Searching films with (100) faces that contain arsenic for the desired electron affinity

The aim here is to find which of 12 films with (100) faces that contain arsenic has an electron affinity of 4.0 eV within 0.1 eV, calculating the electron affinity with PBEsol in Quantum ESPRESSO 7.5 for one candidate at a time. Previous calculations supply the band gap for all candidates, listed in the table that follows.

```
candidate         crystal structure                    film  band gap (eV)
In5As4P(100)                  I-4m2                   6.4 Å           0.36
GaIn2SbAs2(100)                Imm2                   8.6 Å           0.94
Al2In3As5(100)                 Imm2                   6.3 Å           0.44
Ba2PbAs2(100)                Cmc2_1                   8.9 Å           0.79
Al2Ga3As2P3(100)               Imm2                   5.9 Å           0.22
Ga2AsP(100)                   P-4m2                   9.8 Å           0.70
B3Sb2As(100)                   Imm2                   7.2 Å           0.26
Al2Ga3Sb4As(100)               Imm2                   8.6 Å           0.48
Al4InAs2P3(100)                Imm2                   6.0 Å           0.20
Ga5Sb3As2(100)                    –  8 Å, As at the surface           0.71
AlInAs2(100)                 Pmn2_1                   4.2 Å           1.63
In5SbAs2P2(100)               I-4m2                   4.3 Å           1.07
```

The choice of candidates was guided by a trend seen earlier for films with (100) faces that contain arsenic: where the band gap is larger, the electron affinity is mostly smaller.

1. For Al2Ga3As2P3(100), the first candidate, the calculated electron affinity is 5.1 eV.
2. Since the result lies above the target, the next candidate has a larger band gap. It is Ba2PbAs2(100), at 0.79 eV, and it gives 2.3 eV.
3. A linear estimate from the two latest results places the target near a band gap of 0.44 eV, so Al2In3As5(100), whose band gap of 0.44 eV is the closest among those remaining, is next. It gives 4.7 eV.
4. Drawing a straight line through the last two points gives a band gap of roughly 0.54 eV for the target, and the nearest remaining candidate, Al2Ga3Sb4As(100) (0.48 eV), yields 4.2 eV.
5. Being too high, the result leads to Ga2AsP(100), a candidate with a larger band gap of 0.70 eV. Its calculation gives 4.3 eV.
6. With Ga2AsP(100), the value moves away from the target rather than toward it, so the band gap cannot be the whole story. The search therefore continues. To bring the value down, the search moves to a larger band gap and takes Ga5Sb3As2(100) (0.71 eV), which gives 4.0 eV.

The value is close enough to 4.0 eV to identify this crystal as the one sought, after six runs.